Among 9 crystals of space group C2/m, the aim is to find a crystal with a Young's modulus of 177.03 GPa, within 8.00 GPa. Each candidate is calculated in turn, using LDA in SIESTA 5.4.2.

Earlier calculations already provide the volume per atom for every candidate, and these values are collected in the following table.

| candidate | volume per atom (Å³) |
|---|---|
| In2SeS | 23.369 |
| Te | 31.408 |
| TiNbMo2 | 15.623 |
| NiCu7 | 10.698 |
| Mg2SiGeO6 | 8.504 |
| ZnNiPt2 | 13.174 |
| W2Te3Se | 23.257 |
| Sr2ZrSnO6 | 13.259 |
| PtSnS4 | 19.658 |

The choice is guided by earlier results for crystals of space group C2/m, where the Young's modulus is mostly lower when the volume per atom is larger. The search starts with ZnNiPt2, and the calculation gives 244.40 GPa. Since the result lies above the target, a crystal with a larger volume per atom is taken next: PtSnS4, at 19.658 Å³, which gives 75.31 GPa. From the last two points, a linear estimate suggests a volume per atom of roughly 15.757 Å³. The candidate nearest to this is TiNbMo2, with 15.623 Å³, and its result is 174.90 GPa. The target is met by TiNbMo2, with 174.90 GPa, and the workflow finishes after three runs.